### Setting the lattice parameter b of YSc3Al2N6 (Cm) by varying the share of N replaced by C

We determine the share of N replaced by C at which YSc3Al2N6 (Cm) has a lattice parameter b of 3.55 Å. The tolerance is 0.01 Å. Calculations use PBEsol as implemented in VASP. Calculations are available only at 0, 5.56, 8.33 and 16.67 %.

Our first run uses 0 % and returns 3.48 Å. At the edge of the available range, the first setting gives a value below the target. The search is thus restricted to one side. Setting 5.56 % is tried next and yields 3.49 Å. The direction is correct and the distance is not yet sufficient. A run at 8.33 % returns 3.50 Å. The change moved toward the target but fell short. The next run goes further, to 16.67 %. This yields 3.55 Å. With this result inside the tolerance, the search stops.